The ionisation energy across films that contain lithium: locating a target value

Which of 14 films that contain lithium has an ionisation energy of 6.8 eV (tolerance 0.1 eV)? Candidates are evaluated sequentially with PBE in the unnamed code.

The band gap of the candidates, known from previous calculations, is listed below.

\begin{tabular}{lrrr}
\hline
candidate & crystal structure & film & band gap (eV) \\
\hline
BaLi2GeS4(100) & I-42m & 13.4 Å & 2.17 \\
LiMgP(10-10) & P-62m & 5.7 Å & 0.40 \\
Li2TaSbO6(11-20) & R-3 & 5.2 Å & 2.53 \\
LiCuS(11-20) & P6\_3/mmc & 5.8 Å & 1.95 \\
LiLa2RuO6(010) & P2\_1/c & 5.8 Å & 0.64 \\
LiNbO3(11-20) & R3c & 5.2 Å & 3.34 \\
Li4CdP2(11-20) & R-3m & 8.7 Å & 1.06 \\
Li2PdO2(010) & Immm & 7.6 Å & 0.94 \\
Li5Zn7Cu2P7(110) & – & 14 Å, Cu at the surface & 0.57 \\
Li2Nb2SO5(10-11) & – & 9 Å, S at the surface & 2.48 \\
Li3AgBrCl3(100) & I4mm & 7.8 Å & 2.77 \\
LiLaTiO4(100) & P4/nmm & 9.4 Å & 2.28 \\
Li4CuAgSb2(11-20) & R3m & 9.2 Å & 0.27 \\
Li2VO3(010) & Cc & 4.2 Å & 0.25 \\
\hline
\end{tabular}

For films that contain lithium, a higher ionisation energy is mostly found together with a larger band gap, according to earlier results. Candidates are chosen accordingly.

The first candidate, Li5Zn7Cu2P7(110), gives an ionisation energy of 4.7 eV. The result is too low. Next is a crystal with a larger band gap: LiLaTiO4(100), with 2.28 eV. It gives 5.0 eV. The value falls short of the target. LiNbO3(11-20), whose band gap is larger at 3.34 eV, is calculated next. It gives 6.7 eV. With this result, the crystal matching the target of 6.8 eV is found.